## Ga (Cmce): surface energy controlled by thickness of a film with (010) faces

Target: a surface energy of 0.667 J/m² ± 0.008 J/m² for Ga (Cmce). Setting varied: thickness of a film with (010) faces. Method: PET-OMat-S, run in UPET. Runs are possible only at the following settings: 3.8, 7.6, 11.5 and 15.3 Å.

First run: 3.8 Å, giving 0.548 J/m².

The value from the first run, taken at an end of the range, is too low. This leaves the settings on one side only, and 7.6 Å comes next, giving 0.666 J/m². The result is close enough to 0.667 J/m², and the search is complete after two runs.